Which pressure gives Au (fcc) a volume per atom of 16.80 Å³, within 0.04 Å³? Runs with PBE+D3 in VASP settle it. The search is limited to 0, 2, 4 and 8 GPa, as runs at other settings are not possible.

The search starts at 0 GPa, with a result of 17.20 Å³. The current value is too high. It is known that pressure lowers the volume per atom. This points to 4 GPa, and the run there gives 16.78 Å³. That result is close enough to 16.80 Å³. The search stops after two runs.